There are 14 crystals that contain nitrogen to choose from, and the aim is a band gap of 1.059 eV, within 0.200 eV. Each candidate's band gap is computed separately at the rev-vdW-DF2 level in VASP 6.6.1. Before these calculations, the structures were relaxed using PBEsol. Each candidate's mean atomic mass is known from the outset and appears in the table that follows.

| candidate | mean atomic mass (u) |
|---|---|
| AlBN2 (Pmc2_1) | 16 |
| Si2GeSn3N8 (Pm) | 43 |
| Si3Ge3N8 (Pm) | 30 |
| Ti2Nb3CrN6 (P3m1) | 43 |
| Sc2AlIn3N6 (Cm) | 45 |
| Ta3CN2 (Amm2) | 97 |
| TaN (P-62m) | 97 |
| Ge2SnN4 (R3m) | 46 |
| WN (WC type) | 99 |
| ScBN2 (P-6m2) | 21 |
| AlN (wurtzite) | 20 |
| YGa3In2N6 (P31m) | 51 |
| Ca3AsN (Pnma) | 42 |
| SiSnN2O (Cc) | 38 |

In earlier results for crystals that contain nitrogen, the mean atomic masses and band gaps have mostly moved in opposite directions, a higher mean atomic mass usually meaning a smaller band gap. The selection follows this pattern. First in line is Si3Ge3N8, with a calculated band gap of 3.132 eV. To lower the result, a candidate with a higher mean atomic mass is needed, and YGa3In2N6 (51 u) is calculated next, giving 1.052 eV. This is the crystal that was sought, and the search ends after two runs.